### Pressure as a control on the volume per atom of TiO2 (I4_1/amd)

For TiO2 (I4_1/amd), the goal is a volume per atom of 11.09 Å³ within 0.03 Å³, and the pressure that gives it is sought through rSCAN calculations in VASP. Only the settings 0, 3, 6, 9 and 12 GPa were available for the runs.

With the setting at 12 GPa, the first result is 10.79 Å³.

It is known that pressure lowers the volume per atom. With the current value too low, this points to 6 GPa, and the result there is 11.11 Å³.

Here the target of 11.09 Å³ is met within the tolerance, after two runs in total.